**Picking a crystal by its in-plane Young's modulus from single layers**

Among 14 single layers, which reaches an in-plane Young's modulus of 175.3 N/m to within 6.0 N/m? UPET calculations with PET-MAD-S 1.6+D3(BJ), one candidate at a time, will tell. The mean nearest-neighbour distance of each candidate is known from earlier calculations:

```
candidate  mean nearest-neighbour distance (Å)
ZnGa2Se4                                 2.404
LuTlAsCl                                 2.810
SnS2                                     2.572
GeBrN                                    2.146
Y2Se2O                                   2.502
WSe2                                     2.544
SnSe2                                    2.712
WS2                                      2.409
GaClO                                    2.265
ZnGa2O4                                  1.856
SiSeS                                    2.370
AlN                                      1.793
ZnGa2S4                                  2.272
LuInAsCl                                 2.787
```

Among single layers, a larger mean nearest-neighbour distance has mostly gone with a lower in-plane Young's modulus in earlier results, and the search uses this. The calculation for LuInAsCl, the first candidate, yields 50.3 N/m. The result is below the target. We move to a smaller mean nearest-neighbour distance and take ZnGa2O4 (1.856 Å), which gives 192.9 N/m. Too high, so next comes a crystal with a larger mean nearest-neighbour distance: GeBrN, at 2.146 Å. It gives 172.1 N/m. This is the crystal that was looked for. Total: three runs.